### Selecting one of the crystals that contain gadolinium by its maximum atomic spin moment

Which of 12 crystals that contain gadolinium has a maximum atomic spin moment of 6.92 μB, within 0.01 μB? The maximum atomic spin moment is calculated for one candidate at a time with PBE+U in VASP 6.6.1. Known volumes per atom from earlier calculations, one per candidate:

| candidate | volume per atom (Å³) |
|---|---|
| GdIr4Sn6 (I-42m) | 22.04 |
| GdCr6Ge6 (P6/mmm) | 14.55 |
| Gd3TaO7 (C222_1) | 14.18 |
| GdPtGe (Pnma) | 20.19 |
| Gd2NiIr5C2 (P4/mbm) | 14.28 |
| Gd2Ti2O7 (Fd-3m) | 12.29 |
| Sr2GdAs6 (P2_1/c) | 27.22 |
| Gd2Ga3Cu (P6_3/mmc) | 19.54 |
| GdMn4Cu3O12 (Im-3) | 10.25 |
| GdNi5Pb (P6_3/mmc) | 14.94 |
| Sr2GdAs2P4 (P2_1/c) | 24.41 |
| Gd6CdSi2Te14 (P3) | 31.00 |

The choice follows a trend from earlier results for crystals that contain gadolinium: where the volume per atom is larger, the maximum atomic spin moment is mostly larger as well.

GdMn4Cu3O12 is calculated first and gives 6.84 μB. The value is too low. Moving to a larger volume per atom, we take Gd2Ga3Cu, whose volume per atom is 19.54 Å³, and obtain 7.05 μB. A straight line through the two latest results reaches the target at a volume per atom near 13.79 Å³. Gd3TaO7 has the closest volume per atom of the remaining crystals, 14.18 Å³, and yields 6.84 μB. By a linear estimate, the target corresponds to a volume per atom of about 16.22 Å³. The next candidate is GdNi5Pb, nearest at 14.94 Å³, which gives 6.92 μB. That matches the target of 6.92 μB, and the search among the crystals stops here.